Finding a crystal among crystals that contain selenium that has the wanted effective electron mass

To find an effective electron mass of 0.94 mₑ within 0.03 mₑ among 12 crystals that contain selenium, we calculated the candidates one at a time with HSE06 in the unnamed plane-wave code.

Earlier calculations give the minimum direct gap of each candidate, listed below.

| candidate | structure | minimum direct gap (eV) |
|---|---|---|
| TiZnCu2Se2S2 | Fmm2 | 1.62 |
| ScAgSe2 | I-42d | 2.98 |
| ScCuSe2 | I-42d | 2.40 |
| MgGaInSe4 | R3m | 0.49 |
| Cd2SeO | P-4m2 | 0.87 |
| Zn3Cd2SeS4 | I-4m2 | 2.28 |
| Zn2SeO | P-4m2 | 1.48 |
| Zn3HgSe4 | Cm | 1.46 |
| ZnAu2SnSe3S | Cm | 0.50 |
| Ga4GeSb2Se | I-42m | 0.63 |
| KInSe2 | R-3m | 2.18 |
| ZrZnCu2Se4 | I-4 | 2.21 |

In earlier results for crystals that contain selenium, the ones with a larger minimum direct gap have mostly had a larger effective electron mass too. We use this to pick the next candidate.

The search begins with Zn2SeO, at 0.15 mₑ. The result is below the target, so the next candidate should have a larger minimum direct gap. ScAgSe2, with 2.98 eV, comes out at 0.93 mₑ. ScAgSe2 meets the target with 0.93 mₑ, after two runs.